Aim of this experiment: find, among 11 crystals of space group Cm that contain nitrogen, one with a band gap of 2.04 eV (tolerance 0.10 eV). Method: LDA in SIESTA, one candidate after the other.

Earlier calculations already give the mean nearest-neighbour distance for every candidate. These values are collected in the following table.

```
candidate,mean nearest-neighbour distance (Å)
Y3AlGaIn3N8,2.23
Ta3NbN4O4,1.93
NaSiGeN3,1.84
Ta2NbN3,2.20
Ti2Ta2CN3,2.04
NbW2CN2,2.16
Al2GaInN4,1.92
Al3GaB2N6,1.64
Ga2PN,2.05
ScAl2GaN4,1.91
Al2Ga2PN3,1.97
```

Previous results for crystals of space group Cm that contain nitrogen suggest a rule we can use here: a larger mean nearest-neighbour distance mostly comes with a smaller band gap. We pick candidates accordingly.

For Ta3NbN4O4, the first candidate, the band gap is 1.93 eV. The value falls short of the target. A candidate with a smaller mean nearest-neighbour distance is ScAl2GaN4 (1.91 Å), and its result is 3.26 eV. The value exceeds the target. A candidate with a larger mean nearest-neighbour distance is Al2GaInN4 (1.92 Å), and its result is 1.97 eV. Al2GaInN4 meets the target of 2.04 eV with 1.97 eV. The search took three runs.